Which of the 11 films with (110) faces has an electron affinity of 0.454 eV? A result within 0.100 eV is accepted, and the electron affinity is obtained for each candidate separately from PBEsol+D3 calculations in SIESTA 5.4.2.

For each candidate, the band gap has been calculated previously. These values are collected in the table.

<table>
<tr><th>candidate</th><th>crystal structure</th><th>film</th><th>band gap (eV)</th></tr>
<tr><td>CdTe(110)</td><td>zinc blende</td><td>4.6 Å</td><td>2.2</td></tr>
<tr><td>AlAs(110)</td><td>zinc blende</td><td>10.1 Å</td><td>0.7</td></tr>
<tr><td>In2Ge2O7(110)</td><td>C2/m</td><td>10.6 Å</td><td>1.5</td></tr>
<tr><td>Zn2CdO3(110)</td><td>Cmc2_1</td><td>10.1 Å</td><td>0.9</td></tr>
<tr><td>RbI(110)</td><td>CsCl type</td><td>18.5 Å</td><td>3.3</td></tr>
<tr><td>RbCl(110)</td><td>CsCl type</td><td>8.2 Å</td><td>4.6</td></tr>
<tr><td>GaCuSe2(110)</td><td>I-42d</td><td>4.0 Å</td><td>2.0</td></tr>
<tr><td>Sn2IF3(110)</td><td>Cmcm</td><td>4.1 Å</td><td>2.9</td></tr>
<tr><td>ZnS(110)</td><td>zinc blende</td><td>9.6 Å</td><td>2.7</td></tr>
<tr><td>ZnO(110)</td><td>zinc blende</td><td>8.1 Å</td><td>1.5</td></tr>
<tr><td>ZnF2(110)</td><td>rutile</td><td>6.8 Å</td><td>3.7</td></tr>
</table>

The selection is guided by earlier results for films with (110) faces, in which a larger band gap mostly accompanies a smaller electron affinity.

The first candidate chosen is Zn2CdO3(110). Its electron affinity is calculated as 4.866 eV. This is too high, so a crystal with a larger band gap is taken next: ZnF2(110), whose band gap is 3.7 eV. It gives 4.629 eV. A value above the target calls for a crystal with a larger band gap. The choice falls on RbCl(110) (4.6 eV), which yields 0.473 eV. The search is concluded here, as this crystal gives the required value.